Which of 13 single layers that contain oxygen has an ionisation energy of 5.1 eV, to within 0.1 eV? Each candidate is calculated in turn with PBEsol in GPAW.

Earlier calculations give the following mean nearest-neighbour distance for the candidates:

| candidate | mean nearest-neighbour distance (Å) |
|---|---|
| WO2 | 2.035 |
| CdPO3 | 1.722 |
| GeSnO2 | 1.989 |
| CdSbO3 | 2.003 |
| W3MoO8 | 2.027 |
| ZnTeO4 | 1.894 |
| CrBrO | 2.130 |
| Sn3Se3S2O | 2.419 |
| CdAsO3 | 1.859 |
| SnO2 | 2.096 |
| SrO | 2.446 |
| In2Hg2O5 | 2.261 |
| SnPbO2 | 2.253 |

Among single layers that contain oxygen, a larger mean nearest-neighbour distance has mostly gone with a lower ionisation energy in earlier results. The search uses this to pick the next candidate.

1. The first calculation, for W3MoO8, gives an ionisation energy of 6.4 eV.
2. Too high, so SnPbO2 is chosen next for its larger mean nearest-neighbour distance of 2.253 Å. Its result is 4.7 eV.
3. As the result is too low, the search moves to a smaller mean nearest-neighbour distance, choosing CrBrO (2.130 Å). This gives 5.1 eV.

This is the crystal that matches 5.1 eV, so the search finishes here.